## MoSeS (P-6m2): adjusting biaxial strain in the (0001) plane to reach a set mean nearest-neighbour distance

Goal: a mean nearest-neighbour distance of 2.4860 Å (within 0.0010 Å) for MoSeS (P-6m2), reached by changing the biaxial strain in the (0001) plane. Calculations were done with PBE+D3(BJ) in VASP 6.6.1. Calculations could be set up at 0, +1, +2 and +3 % and at no other settings.

At +2 %, the first calculation gave 2.4782 Å.

Because stretching a crystal usually moves its atoms apart and the last result was too low, the next setting followed directly: +3 %. Its run gave 2.4857 Å.

It lay within the tolerance, and the search stopped there.